# Finding a crystal with a given maximum atomic spin moment among crystals of space group F-43m

For 9 crystals of space group F-43m, the aim was to find one with a maximum atomic spin moment of 2.643 μB, within 0.300 μB. The maximum atomic spin moment was obtained one candidate at a time, with WC in FLEUR MaX-R8.1. The crystal structures had been relaxed with PBEsol before these calculations were made.

The table below gives the density of states near the Fermi level for each candidate, as obtained in earlier calculations.

| candidate | DOS within 0.2 eV of the Fermi level (states/eV per atom) |
|---|---|
| GdInPt4 | 0.6 |
| MnCoRuSi | 0.5 |
| Co4WMo | 1.7 |
| AlCo4W | 1.4 |
| AlNiRhRu | 1.3 |
| TiNbCo4 | 1.5 |
| CoCuAgSn | 0.7 |
| Fe2CoGe | 0.5 |
| GdMgFe4 | 1.2 |

Among crystals of space group F-43m, earlier results indicate that the maximum atomic spin moment is mostly smaller where the density of states near the Fermi level is higher. This served as a guide in the search.

The first calculation was done for CoCuAgSn and gave a maximum atomic spin moment of 0.543 μB. To bring the result up, MnCoRuSi was taken next, as its density of states near the Fermi level of 0.5 states/eV per atom is lower. It gave 2.840 μB. The tolerance is met, so this is the crystal that was being looked for.